Which of 12 films that contain nickel has a maximum atomic spin moment of 2.793 μB, within 0.090 μB? The maximum atomic spin moment is calculated for one candidate at a time with LDA in FLEUR. All structures are those obtained by prior relaxation with PBEsol. The density of states near the Fermi level of each candidate, known from earlier calculations, is listed below.

| candidate | crystal structure | film | DOS within 0.2 eV of the Fermi level (states/eV per atom) |
|---|---|---|---|
| FeNi(110) | P4/mmm | 7.0 Å | 1.13 |
| FeNi3(111) | Cu3Au type | 8.1 Å | 0.90 |
| NiPt2(0001) | CdI2 type | 6.5 Å | 1.63 |
| CoNiPt2(110) | – | 8 Å, Ni at the surface | 1.44 |
| Fe3Ni5Pt2(101) | – | 10 Å, Pt at the surface | 0.94 |
| Fe3Ni2(110) | – | 8 Å, Fe at the surface | 1.21 |
| Ni4AuPt(110) | – | 8 Å, Au at the surface | 1.69 |
| Ni2CuPt(110) | – | 8 Å, Cu at the surface | 1.59 |
| VNi2RuSi4(110) | – | 8 Å, V at the surface | 0.59 |
| Fe3NiPt(001) | – | 13 Å, Pt at the surface | 1.16 |
| Fe3NiPd(001) | – | 13 Å, Pd at the surface | 1.05 |
| Fe2Ni2Ru(110) | – | 8 Å, Ru at the surface | 1.30 |

Earlier results for films that contain nickel show that those with a higher density of states near the Fermi level mostly have a smaller maximum atomic spin moment, which guides the choice of candidates.

Fe3NiPd(001) is taken first and gives 2.657 μB. To raise the result, Fe3Ni5Pt2(101), with a lower density of states near the Fermi level of 0.94 states/eV per atom, is calculated next: 2.615 μB. The result for Fe3Ni5Pt2(101) moved away from the target, against the rule of thumb, so density of states near the Fermi level is not the only factor. Since the value is too low, FeNi3(111) follows, with its lower density of states near the Fermi level of 0.90 states/eV per atom. The result is 2.802 μB. The search ends here, as this crystal fulfils the requirement.